Finding a target minimum optical phonon frequency in crystals of space group R3m that contain nitrogen

We search 10 crystals of space group R3m that contain nitrogen for one with a minimum optical phonon frequency of 108 cm⁻¹, within 8 cm⁻¹. Each candidate is calculated separately with r2SCAN in VASP. For all candidates, the mean atomic mass is known in advance:

| candidate | mean atomic mass (u) |
|---|---|
| AlInSbN | 69 |
| AlBN2 | 16 |
| AlBSbN | 43 |
| AlGaB2N4 | 22 |
| GaBN2 | 27 |
| ScInN2 | 47 |
| GaAlN2 | 31 |
| MgSiN2 | 20 |
| InBN2 | 38 |
| GaInN2 | 53 |

Earlier results show a trend for crystals of space group R3m that contain nitrogen. A higher mean atomic mass usually comes with a lower minimum optical phonon frequency. We choose candidates with this in mind.

1. We start with GaBN2, which gives 271 cm⁻¹.
2. Above target. GaInN2 has a higher mean atomic mass, 53 u, and gives 106 cm⁻¹.

This crystal fits, and the search is done after two runs.